The problem is to find the pressure at which the maximum zone-centre phonon frequency without LO shift of BaS (rock salt) reaches 154.1 cm⁻¹, within 0.7 cm⁻¹. Calculations with PBEsol in VASP 6.6.1 are used to answer it. The admissible settings for a run are 0, 0.5, 1 and 1.5 GPa. No other values can be treated.

We begin at 0 GPa, which yields 145.2 cm⁻¹. The first run was placed at one end of the range of settings, and its result came out too low. Only settings on one side are left to try, so the search moves to 0.5 GPa, which gives 148.8 cm⁻¹.

We have moved the right way but have not yet gone far enough. A run at 1 GPa gives 152.2 cm⁻¹. A straight line through the last two runs reaches the target at about 1.28 GPa. The nearest available setting is 1.5 GPa, which gives 155.5 cm⁻¹. We conclude that the target of 154.1 cm⁻¹ cannot be met with the available settings. It falls between the results for 1 GPa and 1.5 GPa, neighbours in the list, and both miss the tolerance. The closest result, 155.5 cm⁻¹, belongs to 1.5 GPa. A linear fit between the two points reaches the target at about 1.29 GPa.